Shear strain between [010] and [001] needed for a chosen minimum direct gap in Si2GeN4 (Imma)

We look for the shear strain between [010] and [001] at which Si2GeN4 (Imma) has a minimum direct gap of 1.825 eV. A deviation of up to 0.005 eV is accepted. Each run is a PBEsol calculation with VASP 6.6.1. Runs can be done at 0, +1.12, +2.25 and +3.38 % and nowhere else. Any answer has to come from one of these settings.

We start at 0 %. The result is 1.836 eV.

Run one sat at the edge of the available settings. The value it gave was too high. So the search can only move one way from here. Next up is +1.12 %, which gives 1.824 eV.

The result falls within the tolerance. The search is done, with two runs in total.